# Volume per atom of TiS2 (Fd-3m) as a function of pressure

Target: a volume per atom of 17.9 Å³ (tolerance 0.1 Å³) for TiS2 (Fd-3m), adjusted through the pressure. Method: PBE, SIESTA. Calculations are available only at 0, 2, 4, 6 and 8 GPa.

The search starts at 0 GPa, with a result of 19.8 Å³. The result is too high. The side of the next step is fixed by the fact that pressure lowers the volume per atom, and the run at 2 GPa gave 19.1 Å³. A straight line through the last two runs reaches the target at about 5.4 GPa. The nearest available setting is 6 GPa, which gives 17.9 Å³. The result agrees with the target of 17.9 Å³ within the tolerance, so no further runs were made.